At which strain along [100] under uniaxial stress does the density of Ti2V2Si3Ge (Pm) come to 5.231 g/cm³, within 0.006 g/cm³? I settle this with r2SCAN calculations in VASP. I can run the calculations only at the following settings: -2.4, -1.2, 0, +1.2 and +2.4 %.

I start at 0 %. The result is 5.184 g/cm³. The last run left the value too low. Given that stretching a crystal usually lowers its density, the next setting should be -2.4 %. With it I get 5.244 g/cm³. The results at -2.4 % and 0 % bracket the target. Next I take -1.2 %, between the two, with a result of 5.214 g/cm³. The search ends without a match. Neighbouring settings -2.4 % and -1.2 % bracket the target of 5.231 g/cm³, yet both results stay outside the tolerance. I record -2.4 % as the closest, with 5.244 g/cm³, and note that linear interpolation puts the target at about -1.9 %.

I list the complete sequence of runs below, in the order in which I performed them.

| strain (%) | density (g/cm³) |
|---|---|
| 0 | 5.184 |
| -2.4 | 5.244 |
| -1.2 | 5.214 |